The goal is an ionisation energy of 6.178 eV for In2SeS (single layer), give or take 0.005 eV. The question is what strain along the line at right angles to a shortest lattice vector under uniaxial stress gets there. We use PBEsol calculations in the unnamed code to find out. Runs were possible at a fixed set of settings only. These were 0, +1, +2 and +4 %.

The first run is at +2 %. It gives 6.122 eV.

This falls short of the target. A single run cannot show the trend, so we test 0 %. It gives 6.175 eV. The value is within the tolerance. No further runs are needed.